Searching films with (11-20) faces that contain iodine for a target minimum direct gap

Calculations with PBE in VASP are run on one candidate at a time to find which of 8 films with (11-20) faces that contain iodine has a minimum direct gap of 2.18 eV, within 0.08 eV. For each candidate, the mean nearest-neighbour distance is already available from earlier calculations and is collected in the table that follows.

```
candidate         crystal structure                   film  mean nearest-neighbour distance (Å)
Li4IN(11-20)                   R-3m                  5.8 Å                               2.0744
Sr2IBrCl2(11-20)                R3m                  4.8 Å                               2.9158
NaCaLaI6(11-20)                P312                 15.9 Å                               3.1120
CdHgAsI(11-20)                  R3m                  4.6 Å                               2.6017
AgBiAsI(11-20)                 P3m1                  8.5 Å                               2.7454
Mg2AsI(11-20)                   R3m                  4.5 Å                               2.5830
CsMgICl2(11-20)                   –  7 Å, I at the surface                               2.7843
CsRbICl(11-20)                  R3m                  5.1 Å                               3.2885
```

The choice of candidates followed a trend seen in earlier results for films with (11-20) faces that contain iodine, where a larger mean nearest-neighbour distance mostly comes with a larger minimum direct gap. A first calculation, for CsMgICl2(11-20), returns 3.44 eV. Being above the target, this calls for a smaller mean nearest-neighbour distance. The next candidate is therefore Mg2AsI(11-20), whose mean nearest-neighbour distance of 2.5830 Å leads to 2.14 eV. This crystal is the one that was looked for, and the search stopped here.